### Tuning the band gap of HfO2 (Pca2_1) by strain along [100] under uniaxial stress

Calculations with PBE in VASP 6.6.1 were used to determine the strain along [100] under uniaxial stress for which HfO2 (Pca2_1) reaches a band gap of 4.406 eV, within 0.006 eV. Calculations are available only at 0, +1, +2 and +3 %, so the answer is limited to these settings.

Starting at +1 %, we obtain 4.375 eV. As the result is too low and the direction is not yet known, a second run at +2 % followed, giving 4.403 eV. The target, 4.406 eV, is thus reached within the tolerance after two runs, and the search ends.